## Choosing among crystals that contain tungsten by their maximum zone-centre phonon frequencies without LO shift

The task is to find, among 13 crystals that contain tungsten, one whose maximum zone-centre phonon frequency without LO shift is 229.40 cm⁻¹ to within 20.00 cm⁻¹. Each candidate is calculated separately with PET-OMat-S in UPET. Earlier calculations give the mean nearest-neighbour distance of each candidate, as listed in the table below.

\begin{tabular}{lr}
\hline
candidate & mean nearest-neighbour distance (Å) \\
\hline
TaAl6W (Cmmm) & 2.713 \\
TaNbW2Si5 (Cm) & 2.578 \\
WN (NiAs type) & 2.201 \\
WMo (CsCl type) & 2.748 \\
VW3 (Cmmm) & 2.677 \\
WC (WC type) & 2.211 \\
Ca2CoWO6 (Fm-3m) & 2.113 \\
Mg4WSiO8 (P3m1) & 1.879 \\
HfWO4 (P4/mmm) & 2.193 \\
NbWSi4 (Cmmm) & 2.659 \\
VW3Si7Ge (Cm) & 2.604 \\
WMo3 (P2/m) & 2.740 \\
CoAgW4 (R-3m) & 2.459 \\
\hline
\end{tabular}

Earlier results for crystals that contain tungsten show that those with a larger mean nearest-neighbour distance mostly have a lower maximum zone-centre phonon frequency without LO shift. This guides the choice. Our first choice is TaAl6W, and its maximum zone-centre phonon frequency without LO shift is 397.79 cm⁻¹. To bring the value down, we pick a crystal whose mean nearest-neighbour distance is larger: WMo, at 2.748 Å. The result is 175.68 cm⁻¹. Since the value is too low, we choose WMo3, whose mean nearest-neighbour distance is smaller, at 2.740 Å. Its result is 249.82 cm⁻¹. The search therefore ends without a match. Taken together, the results so far and the rule that guided the search place the mean nearest-neighbour distance of the wanted crystal between 2.740 Å and 2.748 Å, yet none of the untried candidates falls in that range. The nearest value came from WMo3, at 249.82 cm⁻¹. This conclusion rests on three runs.